At which biaxial strain in the (10-10) plane does the mean nearest-neighbour distance of AlGaSbAs (R3m) reach 2.5223 Å, within 0.0020 Å? You answer this with PBEsol calculations in GPAW. You can run the calculation only at -2, -1, 0, +1 and +2 %.

Run one uses -2 % and returns 2.4886 Å. The current value is too low. From physics we know that stretching a crystal usually moves its atoms apart, so 0 % is the sensible next choice. It yields 2.5144 Å. A straight line through the last two runs reaches the target at about +0.6 %. The nearest available setting is +1 %, which gives 2.5237 Å. This lies within the tolerance, so the search stops.

The following table gathers the runs described above, in the order in which they ran.

```
strain (%)  mean nearest-neighbour distance (Å)
-2                                       2.4886
0                                        2.5144
1                                        2.5237
```